Using PBE+D3(BJ) in GPAW, we search for the biaxial strain in the (0001) plane at which the volume per atom of SnSe2 (CdI2 type) equals 25.649 Å³ to within 0.030 Å³. The only settings at which we can run the calculation are -1, 0, +1 and +2 %.

The first run, at 0 %, gives 25.467 Å³.

We know that stretching a crystal usually gives it more volume. With the current value too low, this points us toward +1 %, and the run there gives 25.668 Å³.

The result therefore lies close enough to the target of 25.649 Å³, and we stop after two runs.

Between the runs, interpolation puts the point of exactly 25.649 Å³ near +0.91 %.